## Dependence of the volume per atom of CuAu3Sn4 (P2/m) on strain along [001] under uniaxial stress

At which strain along [001] under uniaxial stress does the volume per atom of CuAu3Sn4 (P2/m) come to 23.009 Å³, within 0.020 Å³? This is determined from PET-OMat-S calculations carried out in UPET. The available runs are restricted to -3, -1.5, 0, +1.5 and +3 %, and no intermediate settings can be computed.

The search begins at -3 %, where the value is 22.555 Å³. The current value is too low. It is known that stretching a crystal usually gives it more volume. The search therefore moves to 0 %, which yields 22.793 Å³. A straight line through the last two runs reaches the target at about +2.7 %. The nearest available setting, +3 %, gives 22.996 Å³. Since this is within the tolerance, the search terminates here, having required three runs.